A crystal with a volume per atom of 13.8 Å³ (tolerance 0.2 Å³) is sought among 8 crystals that contain nickel. Each candidate is calculated in turn, using PBE+U in VASP.

For every candidate the mean atomic mass is known beforehand. It is given below.

| candidate | structure | mean atomic mass (u) |
|---|---|---|
| Rb3Ni2F7 | I4/mmm | 42 |
| Ni2HgP2O8 | Fddd | 39 |
| MgTa2Ni2O8 | C2/c | 49 |
| Tl2NiF5 | Cmcm | 70 |
| Li3MnNi3O8 | C2/m | 25 |
| Ca2NiAs2O8 | C2/m | 32 |
| GdGa10Ni2 | Cmcm | 75 |
| V2NiPtO6 | Pbam | 45 |

Among crystals that contain nickel, earlier results indicate that a higher mean atomic mass mostly goes with a larger volume per atom. The choice of candidates was guided by this.

Starting with V2NiPtO6, a volume per atom of 11.0 Å³ is obtained. This is too low, so a crystal with a higher mean atomic mass is taken next: Tl2NiF5, with 70 u. It gives 16.5 Å³. To bring the value down, MgTa2Ni2O8 is calculated (mean atomic mass 49 u, lower): 11.3 Å³. Search closed without a match. From the results so far and the rule used to guide the search, the wanted crystal is expected to have a mean atomic mass between 49 u and 70 u, but none of the untried candidates falls in that range. The closest result was obtained for MgTa2Ni2O8, at 11.3 Å³. Runs made: three runs.